**Tuning the minimum direct gap of Mg2Cd4Te3Se3 (P3m1) by pressure**

At what pressure is the minimum direct gap of Mg2Cd4Te3Se3 (P3m1) equal to 0.639 eV, within 0.009 eV? We answer with optB88-vdW runs in CP2K 2026.2. The geometries come from an earlier relaxation with another method, PBEsol. The available settings are limited to 0, 1.5, 3 and 6 GPa.

Start at 1.5 GPa: the result is 0.597 eV. This is too low, and one run cannot show which way to go, so a second run is made at 3 GPa. It gives 0.644 eV. This matches 0.639 eV within the tolerance, which ends the search.